**The thickness of a film with (100) faces required for a given mean nearest-neighbour distance of PdSi (Pnma)**

The mean nearest-neighbour distance of PdSi (Pnma) depends on the thickness of a film with (100) faces. The setting at which it reaches 2.398 Å, within 0.001 Å, is located here by calculations with r2SCAN in the unnamed code. It should be understood that results can be obtained solely at 5.5, 8.3, 11.1 and 13.9 Å.

The first run, at 11.1 Å, gives 2.412 Å. The value exceeds the target. One run alone does not indicate the direction of change, so a further run follows at 8.3 Å, giving 2.405 Å. The direction was right, the distance too small. A run at 5.5 Å, beyond the last setting, gives 2.397 Å. The deviation from the target is within the tolerance, and the search ends here.